## Locating a prescribed Young's modulus among crystals of space group R3m

Which of 13 crystals of space group R3m has a Young's modulus of 102.0 GPa, to within 10.0 GPa? To answer this, candidates are calculated one after another with PET-MAD-S 1.6+D3(BJ), using UPET. For each candidate, the mean nearest-neighbour distance has been determined in earlier calculations. These values are as follows.

```
candidate   mean nearest-neighbour distance (Å)
Si6SnC7                                  1.8898
Lu2ScInN4                                2.2997
B7Sb4P3                                  2.0670
ZnSnSe2                                  2.5415
Al3GaBiAs3                               2.4771
BiSbS3                                   2.7293
MgHgTeSe                                 2.6836
Ga6InAs7                                 2.4508
Ga5SbAs4                                 2.4561
Zn2Cd2SeS3                               2.4220
Hg5Se2S3                                 2.5859
BeCdSeS                                  2.2286
CsLaNF                                   2.6447
```

Within crystals of space group R3m, earlier results suggest that the Young's modulus is mostly lower where the mean nearest-neighbour distance is larger. The candidates are chosen with this in mind.

1. The first candidate is CsLaNF, whose Young's modulus comes out as 66.7 GPa.
2. The result lies below the target. Accordingly, Hg5Se2S3 was selected, whose mean nearest-neighbour distance of 2.5859 Å is smaller. Its calculation yielded 34.1 GPa.
3. Contrary to the guiding tendency, Hg5Se2S3 led away from the target, which suggests that factors other than mean nearest-neighbour distance play a part. Further candidates are examined below. Since the value falls short of the target, the next candidate was chosen with a smaller mean nearest-neighbour distance. This is Ga6InAs7, at 2.4508 Å, and the result was 95.1 GPa.

This crystal is therefore the one sought, and the search is concluded after three runs.